## AlGaSe3 (C2/m): finding the pressure for a given volume per atom

Search for the pressure that brings the volume per atom of AlGaSe3 (C2/m) to 21.79 Å³, within 0.03 Å³. The values are calculated with PET-MAD-S 1.6 in UPET. The calculations can be done at 0, 0.5, 1 and 2 GPa and at no other setting.

First run: 0 GPa, giving 22.45 Å³. Because pressure lowers the volume per atom and the current value is too high, the next setting to try is 1 GPa. This yields 22.11 Å³. A straight line through the last two runs reaches the target at about 1.94 GPa. The nearest available setting is 2 GPa. It gives 21.80 Å³. That meets the tolerance, and the search stops after three runs.